The task is to identify which of 12 crystals that contain silicon has a maximum zone-centre phonon frequency without LO shift within 30 cm⁻¹ of 1027 cm⁻¹, calculating the maximum zone-centre phonon frequency without LO shift with PBE in the unnamed code for one candidate at a time. For each candidate, the volume per atom is known from earlier calculations:

| candidate | structure | volume per atom (Å³) |
|---|---|---|
| Si3Ge3N8 | P-6 | 11.620 |
| ZrTiSi2 | Pmn2_1 | 16.356 |
| MgSiN2 | P3m1 | 11.094 |
| Ba2SiN2Cl2 | C2/m | 26.799 |
| SiPb3Se | P3m1 | 31.526 |
| Ni2Pt2Si3Ge | P4mm | 13.844 |
| Si9C | I-4m2 | 18.171 |
| HfSiO4 | C2/m | 11.462 |
| Zn4SiGeO8 | I-4 | 12.163 |
| HgSiN2 | P3m1 | 12.671 |
| ZrNiRuSi2 | I-4m2 | 14.697 |
| SiGe4Sn3 | P3m1 | 27.869 |

The search draws on a trend seen earlier for crystals that contain silicon: a larger volume per atom mostly comes with a lower maximum zone-centre phonon frequency without LO shift.

First, SiGe4Sn3 is calculated. Its maximum zone-centre phonon frequency without LO shift is 344 cm⁻¹. That is too low, so a crystal with a smaller volume per atom comes next: HgSiN2, with a volume per atom of 12.671 Å³. It gives 1021 cm⁻¹. This crystal meets the target of 1027 cm⁻¹, and the search stops here.